**Search of crystals of space group Pmm2 for a wanted formation energy**

To find a crystal among 14 crystals of space group Pmm2 with a formation energy of -2.683 eV/atom (within 0.100 eV/atom), I calculated candidates one at a time using WC in SIESTA.

Here is the mean nearest-neighbour distance for each candidate, taken from earlier calculations:

```
candidate   mean nearest-neighbour distance (Å)
CaZnSO                                     2.27
HfWO5                                      1.89
ZrTi2Pb3O9                                 2.04
NbCrW2C4                                   2.14
AlIn7As8                                   2.61
GaIn3P4                                    2.47
BaZr2SnO6                                  2.16
Ca2Zn2S3O                                  2.42
InSbAsP                                    2.73
GaIn3As3P                                  2.56
ReMoO6                                     1.86
NbW2MoC4                                   2.19
TiWGe2                                     2.66
Lu2Al3In3                                  2.97
```

The choice is guided by a trend seen in earlier results for crystals of space group Pmm2: a larger mean nearest-neighbour distance mostly goes with a higher formation energy.

The first candidate is TiWGe2, and its formation energy comes out as -0.162 eV/atom.

That is too high, so a crystal with a smaller mean nearest-neighbour distance comes next: HfWO5, whose mean nearest-neighbour distance is 1.89 Å. It gives -2.657 eV/atom.

With that, the search is over, since this crystal meets the target within tolerance.